# How we set the mean nearest-neighbour distance of Nb3V2N5 (I4/mmm) by changing the biaxial strain in the (001) plane

What we set out to find was the biaxial strain in the (001) plane that brought the mean nearest-neighbour distance of Nb3V2N5 (I4/mmm) to 2.1020 Å within 0.0005 Å, using PBEsol calculations in VASP 6.6.1. Only the settings -1.5, -1, -0.5 and 0 % are admissible for the calculations.

At -0.5 %, the starting point, the calculation gave 2.1002 Å.

At this point the value was too low. We knew that stretching a crystal usually moves its atoms apart, so we moved to 0 %, which gave 2.1018 Å.

This result was close enough to the target of 2.1020 Å, and the search ended after two runs.